The aim is to find which of 16 crystals that contain yttrium has a Young's modulus of 187.49 GPa, within 9.00 GPa. The Young's modulus is calculated for one candidate at a time with SevenNet-l3i5+D3(BJ) in SevenNet 0.13.0. The table lists the volume per atom of each candidate, taken from earlier calculations.

```
candidate,structure,volume per atom (Å³)
YTaBr4Cl4,P2,30.84
YPdSb,half-Heusler,23.19
YAlO3,Imma,10.23
LaLu2YO6,Pm,13.75
KYI2F2,R3m,27.26
YSc2AlO6,P-6m2,12.36
YSc2In3N6,C2/m,12.58
YInH6O6,P-6,8.63
LaYI6,R3,42.58
YScTa2O8,P2,12.31
YAlN2,P-6m2,13.91
Y2HfTiO7,Cm,15.57
YGa2InO6,P-3m1,12.18
Y3AlO6,R3,12.73
YTaIBr7,P1,33.40
YSc4N5,C2/m,11.89
```

The candidates are crystals that contain yttrium. For such crystals that contain yttrium, earlier results link a larger volume per atom with a lower Young's modulus in most cases. The choice relies on this link.

Y3AlO6 is calculated first and gives 170.84 GPa. Below target. Next is YAlO3, chosen for its smaller volume per atom (10.23 Å³), with the result 233.36 GPa. Joining the two most recent results by a straight line indicates a volume per atom of about 12.06 Å³. Among those left, YGa2InO6 (12.18 Å³) lies nearest and gives 182.05 GPa. The value falls inside the tolerance. This is the crystal the search was for.